Screening crystals that contain palladium for a target transverse speed of sound

The search covers 10 crystals that contain palladium, with a target transverse speed of sound of 3.6 km/s and a tolerance of 0.1 km/s. The transverse speed of sound of one candidate at a time is calculated with MACE-MPA-0 in MACE. For each candidate, the volume per atom from previous calculations is given in the table below.

```
candidate	volume per atom (Å³)
Ni2PdPtSi3Ge (Pm)	13.893
Pd3Rh3Bi5Sb (Cm)	21.951
PdS (rock salt)	16.234
Ni2Pd (CdI2 type)	12.631
Co3PdSi4 (R3)	11.531
SrPd2AsP (I4mm)	19.158
NiPd2PtSi4 (Pm)	14.236
NiPdSi2 (P2_1/m)	13.390
Pd4SiGe3 (I4mm)	15.497
CdPdO2 (Pmna)	14.542
```

In earlier results for crystals that contain palladium, the transverse speed of sound is mostly lower when the volume per atom is larger. This relation is used to select the next candidate.

For Pd3Rh3Bi5Sb, the first candidate, the transverse speed of sound comes out as 1.7 km/s. The value lies below the target, so Ni2Pd, whose volume per atom is smaller at 12.631 Å³, is calculated next. It gives 2.8 km/s. Too low. Moving to a smaller volume per atom, the next candidate is Co3PdSi4 (11.531 Å³), with a result of 3.6 km/s. This crystal therefore meets the criterion, and the search stops after three runs.